Among 12 point defects in crystals that contain magnesium, we want one whose maximum gap near the Fermi level comes to 1.25 eV, within 0.07 eV. Calculations run one candidate at a time with PBE in VASP.

From earlier calculations, the distance to the site's neighbours is already known for every candidate:

| candidate | crystal structure | defect | mean distance to neighbours (Å) |
|---|---|---|---|
| MgZnO2 | P-4m2 | Ga-doped, cell of 32 atoms | 1.9142 |
| CaMgAsBr | Pmm2 | P-doped, cell of 32 atoms | 2.5999 |
| Mg2TiGeO6 | R3 | In-doped, cell of 40 atoms | 2.1665 |
| Mg2Cd2Te3Se | Amm2 | Bi-doped, cell of 32 atoms | 2.9136 |
| Mg2NbAlO6 | R3 | Cu-doped, cell of 40 atoms | 2.1361 |
| Mg2As2O7 | C2/m | 14.3% P | 2.2970 |
| MgCdTe2 | R3m | Ga-doped, cell of 28 atoms | 2.8192 |
| Mg5ZnSe6 | Cmmm | 8.33% Br | 2.8960 |
| MgZn2O3 | P3m1 | Ga-doped, cell of 36 atoms | 1.9156 |
| NaMgBO3 | C2/c | Ge-doped, cell of 36 atoms | 1.7704 |
| MgZnCdS3 | P3m1 | In-doped, cell of 36 atoms | 2.5900 |
| Mg2C2S3O3 | C2 | N-doped, cell of 30 atoms | 1.2834 |

Past results for point defects in crystals that contain magnesium point the way: a larger distance to the site's neighbours has mostly come with a smaller maximum gap near the Fermi level, and the choice follows from that.

First up is P-doped CaMgAsBr, with a maximum gap near the Fermi level of 1.04 eV.

That is too low, so a crystal with a smaller distance to the site's neighbours is next: In-doped MgZnCdS3, whose distance to the site's neighbours is 2.5900 Å. It gives 1.27 eV.

So this is the one, and no further candidates need checking.